The Young's modulus of crystals of space group P-4m2 and selection of a candidate with the target value

Among 10 crystals of space group P-4m2, the one with a Young's modulus of 38 GPa, within 4 GPa, was sought. The Young's modulus was calculated for one candidate at a time at the SevenNet-l3i5+D3(BJ) level with SevenNet.

The formation energy of each candidate, as known from earlier calculations, is listed in the following table.

```
candidate   formation energy (eV/atom)
SiSnS4                         -0.5014
Ga2AsP                         -0.3616
Hf2NiPtGe2                     -0.8683
Zr2NiPtGe2                     -0.8844
TiSiS4                         -0.8812
InBN2                          -0.0808
Ti2NiPtGe2                     -0.8086
ZnCdSe2                        -0.6019
KNa3Se2                        -1.0849
K3NaSe2                        -1.1155
```

The choice of the next candidate was based on earlier results for crystals of space group P-4m2, according to which a higher formation energy is mostly accompanied by a higher Young's modulus. Initially, Ga2AsP was calculated, and its Young's modulus was found to be 89 GPa. The value being above the target, the next candidate was ZnCdSe2, which has a lower formation energy (-0.6019 eV/atom). It gave 40 GPa. This crystal matches the target of 38 GPa within the tolerance and was accordingly taken as the result of the search.